**Which biaxial strain in the (0001) plane gives NaAgBrCl (R3m) the volume per atom I wanted**

Here the goal is a volume per atom of 25.010 Å³ for NaAgBrCl (R3m), to within 0.040 Å³, by adjusting the biaxial strain in the (0001) plane. I did the calculations with MACE-MPA-0 in MACE 0.3.16. I can only run the calculations at 0, +1, +2 and +3 %, so the answer has to come from one of those settings.

I started at 0 % and got 24.769 Å³. The current value is too low. I went to +2 % because stretching a crystal usually gives it more volume, and that run returned 25.239 Å³. A linear estimate from the last two runs gives roughly +1.0 %, so the next run was at +1 %, the closest I can do, with 25.005 Å³. That is within the tolerance, so I stopped there.